Which of 9 crystals that contain lanthanum has an elastic constant C13 of 27.4 GPa, within 2.0 GPa? The elastic constant C13 is calculated with PET-MAD-S 1.6 in UPET 0.3.1, one candidate at a time. For each candidate, the volume per atom is already known from previous calculations. The table lists these values.

| candidate | structure | volume per atom (Å³) |
|---|---|---|
| La2Al3Ga3Pt4 | P6/mmm | 18.53 |
| LaSc2S4Cl | P4/mmm | 28.91 |
| La2CuPdSb4 | P-4m2 | 25.30 |
| LaAl3C3 | P6_3/mmc | 13.44 |
| LaCuPCl | R3m | 31.81 |
| La2Be3Sb4 | P-6m2 | 29.71 |
| La2I3Br3 | P-6 | 35.32 |
| La2PN | R-3m | 22.00 |
| LaAlInN3 | P3m1 | 12.84 |

The search relies on a trend seen in earlier results for crystals that contain lanthanum. Those with a larger volume per atom mostly have a lower elastic constant C13.

1. First comes LaAlInN3, with an elastic constant C13 of 91.8 GPa.
2. Too high. The search moves to a larger volume per atom and takes LaCuPCl (31.81 Å³). Its result is 28.4 GPa.

This crystal meets the target, which ends the search after two runs.